Mean nearest-neighbour distance of HfS2 (single layer) as a function of share of S replaced by Se

At which share of S replaced by Se does the mean nearest-neighbour distance of HfS2 (single layer) reach 2.5909 Å, within 0.0060 Å? Calculations with LDA in Quantum ESPRESSO 7.5 answer this. The available settings are limited to 0, 12.5, 62.5, 75 and 100 %.

The search starts at 12.5 %, which gives 2.5225 Å. The first value falls short of the target. A run at 0 % is needed to show the direction and yields 2.5165 Å. That step led away from the target, so the search turns to 62.5 % and obtains 2.5631 Å.

A linear estimate from the last two results puts the target near 100 %. The closest setting is 100 %, which gives 2.6408 Å. By a straight line through the two latest values, the target lies at about 76 %. At 75 %, the nearest setting, the result is 2.5879 Å. The target of 2.5909 Å is met within the tolerance, and the search is complete.